**Worked example: the biaxial strain in the (001) plane at which CdSe (zinc blende) reaches a given mean nearest-neighbour distance**

At what biaxial strain in the (001) plane does the mean nearest-neighbour distance of CdSe (zinc blende) reach 2.641 Å, to within 0.001 Å? We answer this with calculations using vdW-DF-cx in VASP 6.6.1. It should be borne in mind that the computations are limited to -1.6, -0.8, 0, +0.8 and +1.6 %.

We begin at −0.8 % and obtain 2.644 Å.

Our value is too high at this stage. Since stretching a crystal usually moves its atoms apart, the next setting to try is −1.6 %, and it gives 2.641 Å.

That result is close enough to the target of 2.641 Å, and the search ends after two runs.